The task is to find the pressure at which SiO2 (rutile) has a lattice parameter a of 4.181 Å, to within 0.002 Å. The answer is sought through PBEsol calculations in VASP 6.6.1. Runs can be performed only at 0, 2.5, 5 and 7.5 GPa.

A first run at 0 GPa gives 4.194 Å.
The value so far is too high. Since pressure usually shortens the lattice parameters, the next setting is 5 GPa, which gives 4.166 Å.
Linear estimation from the last two runs suggests 2.3 GPa. Taking the nearest available setting, 2.5 GPa, one obtains 4.180 Å.
The result meets the target within the tolerance, and the search stops here, after three runs.

All runs are summarised in the table below, in chronological order.

```
pressure (GPa),a (Å)
0,4.194
5,4.166
2.5,4.180
```